Using optB88-vdW in VASP, I searched for the pressure at which CO2 (Pbcn) has a minimum direct gap of 6.74 eV, within 0.02 eV. For the structures I relied on a prior relaxation with HSE06+D3. Calculations are possible at 0, 2, 4 and 8 GPa only, and at no other setting.

I started at 0 GPa, which gives 6.54 eV. My first run used a setting at one end of the range, and its value came out too low. That leaves only the settings on one side, so I ran 2 GPa next. It gives 6.65 eV. Taking the last two runs and joining them by a straight line gives about 3.6 GPa for the target. Running 4 GPa, the closest available, gives 6.75 eV. That is close enough to 6.74 eV. The search ends at 4 GPa, with 6.75 eV.